Screening crystals of space group P6_3 for a target band gap

The task is to find, among 11 crystals of space group P6_3, one with a band gap of 3.855 eV to within 0.200 eV. I run r2SCAN in VASP for one candidate after another. The candidates and their known mean atomic mass are as follows.

```
candidate  mean atomic mass (u)
KGaSiO4                   28.70
AlI3O9                    42.44
GaI3O9                    45.72
La3AgSiS7                 64.76
NaBeAgF4                  30.84
CsNaBeF4                  34.41
KAlSiO4                   22.59
La3AgGeS7                 68.47
RbNaBeF4                  27.64
SiSbAsO7                  33.68
CsAlSiO4                  36.00
```

For crystals of space group P6_3, earlier results link a higher mean atomic mass to a lower value of band gap in most cases. I pick candidates with this in mind.

My first run is for KAlSiO4, and the result is 5.222 eV.

The result is above the target. Next is CsNaBeF4, with a higher mean atomic mass of 34.41 u, which gives 7.131 eV.

The rule of thumb fails for CsNaBeF4: its result is further from the target. So the mean atomic mass does not settle it, and I keep searching. Since that's too high, we look for a higher mean atomic mass. For La3AgGeS7 the mean atomic mass is 68.47 u, and the result is 2.290 eV.

Too low, so I move to a lower mean atomic mass and pick GaI3O9 (45.72 u). The result is 3.925 eV.

This is the crystal I was looking for, so the search ends here.